To find which of 13 crystals that contain lanthanum has a formation energy of -1.90 eV/atom, within 0.09 eV/atom, we run PBEsol calculations in Quantum ESPRESSO 7.5 on one candidate at a time.

The mean atomic mass of every candidate is already known:

\begin{tabular}{lrr}
\hline
candidate & structure & mean atomic mass (u) \\
\hline
La2TiNiO6 & Fm-3m & 48.04 \\
NaLaCd4P4 & P2/m & 73.54 \\
LaH2F & P6/mmm & 39.98 \\
La3Pb7 & Cmmm & 186.71 \\
KLaTe2 & R-3m & 108.30 \\
LaFe2BiO6 & R32 & 55.56 \\
La2YAlO6 & R-3 & 48.97 \\
La4Al12CuAgAu2 & I4mm & 72.24 \\
LaMg2Co9 & R-3m & 59.83 \\
LaScNiO4 & I4mm & 43.79 \\
La2Sb & I4/mmm & 133.19 \\
La2CoGeO6 & P4/mmm & 50.54 \\
NaLi2LaBi2 & P-3m1 & 98.96 \\
\hline
\end{tabular}

Earlier results show a rule for crystals that contain lanthanum: if the mean atomic mass is higher, the formation energy is mostly higher too. The choice follows this rule. The calculation for La2CoGeO6, the first candidate, gives -2.45 eV/atom. Too low. We pick a crystal with a higher mean atomic mass, La4Al12CuAgAu2 (72.24 u), and get -0.57 eV/atom. The last two results give a linear estimate of about 56.89 u for the mean atomic mass. Of the remaining crystals, LaFe2BiO6, at 55.56 u, is nearest, and it gives -1.86 eV/atom. That is close enough to the target of -1.90 eV/atom, so this crystal is the answer.